The question is which biaxial strain in the (0001) plane brings the band gap of Sc2GaInO6 (P-3m1) to 2.5 eV, within 0.1 eV. Calculations with LDA in GPAW answer it. The set of possible settings is limited to -2, -1, 0, +1 and +2 %.

The search starts at 0 %. The result is 2.3 eV. Too low. A probe at -2 % is needed to find the direction. It yields 2.7 eV. Fitting a straight line to the last two points puts the target at about -1.0 %. The run at -1 %, the nearest option, gives 2.5 eV. The result lies within the tolerance. No further runs are needed.